**Finding the share of S replaced by Se that gives ZnS (zinc blende) its target maximum zone-centre vibration frequency**

This search fixes the share of S replaced by Se for which ZnS (zinc blende) reaches a maximum zone-centre vibration frequency of 223.73 cm⁻¹, give or take 6.00 cm⁻¹. Calculations: LDA, VASP. The only settings we can calculate are 0, 25, 50, 75 and 100 %.

At 75 % the calculation returns 298.73 cm⁻¹. The result lies above the target. To find out which way to go, we run at 100 % and get 224.71 cm⁻¹. The value is close enough to 223.73 cm⁻¹, so the search closes after two runs.